Screening crystals that contain arsenic by their band gap

We are looking for a crystal among 13 crystals that contain arsenic whose band gap is 1.30 eV to within 0.04 eV. The band gap is calculated for one candidate after another, using HSE06@PBE in GPAW. Keep in mind that a different method, PBEsol, was used to relax the crystal structures before these calculations were done.

For each candidate we already know the mean atomic mass, as the following table shows.

<table>
<tr><th>candidate</th><th>structure</th><th>mean atomic mass (u)</th></tr>
<tr><td>Mg3As2</td><td>Pn-3m</td><td>44.55</td></tr>
<tr><td>Al4Ga2As5P</td><td>P3m1</td><td>54.41</td></tr>
<tr><td>Ga8AsP7</td><td>Cm</td><td>53.10</td></tr>
<tr><td>K2SnAs2S6</td><td>P-3</td><td>49.01</td></tr>
<tr><td>GaBAs2</td><td>R3m</td><td>57.59</td></tr>
<tr><td>Ga3As2P</td><td>P6_3mc</td><td>65.00</td></tr>
<tr><td>Al4GaAs4P</td><td>I-4</td><td>50.83</td></tr>
<tr><td>AlGa3AsP3</td><td>Cm</td><td>50.50</td></tr>
<tr><td>Ga5SbAs2P2</td><td>Cm</td><td>68.22</td></tr>
<tr><td>Al3GaIn4As4P4</td><td>P1</td><td>64.60</td></tr>
<tr><td>In8AsP7</td><td>Fmm2</td><td>75.64</td></tr>
<tr><td>Cd2As3P</td><td>C2</td><td>80.09</td></tr>
<tr><td>Y2AsN</td><td>P3m1</td><td>66.69</td></tr>
</table>

Earlier results for crystals that contain arsenic show that those with a higher mean atomic mass mostly have a smaller band gap. We used this to guide our choice of candidates.

1. We start with K2SnAs2S6. Its band gap is 2.01 eV.
2. That lies above the target, so we move to Ga5SbAs2P2, which has a higher mean atomic mass of 68.22 u. The calculation gives 1.30 eV.

This crystal is therefore the one we set out to find, with 1.30 eV as the target, and no further candidates needed checking.